We sought the biaxial strain in the (001) plane at which the minimum optical phonon frequency of ScPO4 (I4_1/amd) reached 117.1 cm⁻¹ to within 0.7 cm⁻¹, using PBEsol calculations in VASP. Runs were possible only at -1, -0.5, 0, +0.5 and +1 %.

At −1 %, the first result was 112.5 cm⁻¹. With the first run at one end of the range and its value too low, the remaining settings all lay on one side. We ran 0 % next and obtained 119.1 cm⁻¹.

A linear estimate from the last two runs put the target near −0.30 %, so we ran at −0.5 %, the closest setting available. It gave 116.8 cm⁻¹. This was within the tolerance, and the search ended after three runs.

The table below lists all runs described above, in the order in which they were made.

```
strain (%)  min. optical phonon at Γ (cm⁻¹)
−1                                    112.5
0                                     119.1
−0.5                                  116.8
```